Here the search is over 8 crystals with the half-Heusler structure for a maximum zone-centre phonon frequency without LO shift of 212.59 cm⁻¹, allowing 3.00 cm⁻¹. The calculations are done one at a time with WC in SIESTA.

Here is the volume per atom for each candidate, taken from earlier calculations:

| candidate | volume per atom (Å³) |
|---|---|
| TaFeSb | 17.2 |
| HfRuTe | 20.5 |
| NbFeSb | 17.3 |
| KNaO | 18.1 |
| HfCoBi | 19.1 |
| TiCoBi | 17.7 |
| ZrRuTe | 20.8 |
| VFeSb | 15.9 |

In crystals with the half-Heusler structure, the volume per atom and maximum zone-centre phonon frequency without LO shift have tended to move in opposite directions in earlier results: a larger volume per atom mostly means a lower maximum zone-centre phonon frequency without LO shift. That guides the search.

Starting with KNaO, the calculated maximum zone-centre phonon frequency without LO shift is 258.38 cm⁻¹. This is too high. Going to a larger volume per atom leads to ZrRuTe, at 20.8 Å³, which gives 214.22 cm⁻¹. With this result the crystal counts as a match for 212.59 cm⁻¹, and no further candidates need to be checked.